## Selecting from crystals that contain calcium by their effective electron masses

The task is to find, among 14 crystals that contain calcium, one whose effective electron mass is 0.522 mₑ within 0.010 mₑ. Candidates are calculated one by one with r2SCAN+rVV10, using VASP. For the structures themselves, a prior relaxation with PBEsol was used.

For every candidate the band gap is already known from earlier calculations. The table below collects these values.

| candidate | band gap (eV) |
|---|---|
| CaZnSO (Pmm2) | 2.39 |
| CaF2 (fluorite) | 7.88 |
| SrCaLi4Nb4O14 (Amm2) | 2.42 |
| Ca2TiSnO6 (I4/m) | 3.64 |
| CaZnO2 (Pmmn) | 3.09 |
| Ca2Zn2S3O (Pmm2) | 2.18 |
| CaLiP (P-62m) | 1.73 |
| Ca2Zn2SO3 (Pmm2) | 1.82 |
| CaZnS2 (Pmmn) | 2.69 |
| CaPbF4 (R-3m) | 4.92 |
| Rb3Ca2Cl7 (I4/mmm) | 5.60 |
| CaZnAsF (P4/nmm) | 1.49 |
| CaSO4 (Cmcm) | 6.79 |
| CaLi2Nb2O7 (Cmcm) | 2.41 |

In the search that follows, one guide is the trend seen earlier for crystals that contain calcium: where the band gap is larger, the effective electron mass is mostly larger as well.

The first candidate is CaZnAsF, whose effective electron mass comes out at 0.243 mₑ.

Below the target as it is, this result calls for a crystal with a larger band gap. The choice falls on Rb3Ca2Cl7, with 5.60 eV, which gives 0.450 mₑ.

A straight line through the last two results puts the target at a band gap of about 7.03 eV. Of the crystals left, CaSO4 comes nearest, at 6.79 eV, and gives 0.516 mₑ.

The crystal sought is therefore this one, found within the tolerance of the target after three runs.